### WSe2 (P6_3/mmc): adjusting strain along [0001] under uniaxial stress to reach a chosen density

This search fixes the strain along [0001] under uniaxial stress for which WSe2 (P6_3/mmc) reaches a density of 9.89 g/cm³, give or take 0.02 g/cm³. Calculations: PBE+D3(BJ), VASP. We can run the calculations only at -4.5, -3, -1.5 and 0 %.

At 0 % the calculation returns 9.52 g/cm³. The current value is too low. Because stretching a crystal usually lowers its density, the search continues with -3 % and gets 9.77 g/cm³. From the last two runs a straight line gives roughly -4.4 %. We take -4.5 % as the nearest setting. Result: 9.90 g/cm³. The result falls within the tolerance, and the search ends.